Finding a crystal with a chosen band gap among crystals that contain gallium

The task is to find, among 10 crystals that contain gallium, a crystal with a band gap of 1.91 eV, to within 0.10 eV. Each candidate is calculated separately with r2SCAN in VASP 6.6.1. Before these calculations, each structure had been relaxed with PBEsol.

Each candidate comes with a known mean atomic mass, as listed here.

```
candidate    structure  mean atomic mass (u)
SrGa2           P6/mmm                    76
MnGaFe2        Heusler                    59
MgAlGa3CdO8        R3m                    36
Ga4AsPN2          P2_1                    52
YSc2GaN4          Imm2                    38
GaIn3As4         P-43m                    89
Sc2Al2GaN5        Imm2                    28
Al2GaIn3N6        P3m1                    46
TiMnGa2           Cmmm                    61
Ga4CdNiBi4        C222                   129
```

In earlier results for crystals that contain gallium, crystals with a higher mean atomic mass mostly show a smaller band gap. The choice of candidate follows this trend. The first candidate is MgAlGa3CdO8, which gives 3.17 eV. The value is above the target. We therefore choose TiMnGa2, which has a higher mean atomic mass of 61 u, and obtain 0.00 eV. Drawing a straight line through the last two results, we expect the target near a mean atomic mass of 46 u. The closest remaining candidate is Al2GaIn3N6 at 46 u, and it gives 0.56 eV. The value is below the target. We therefore choose YSc2GaN4, which has a lower mean atomic mass of 38 u, and obtain 0.77 eV. In all, four runs were made, and none produced the crystal we were after. The rule that steered the search, read together with these results, places the wanted mean atomic mass between 36 u and 38 u. No untried candidate has a value there. The closest was YSc2GaN4, at 0.77 eV.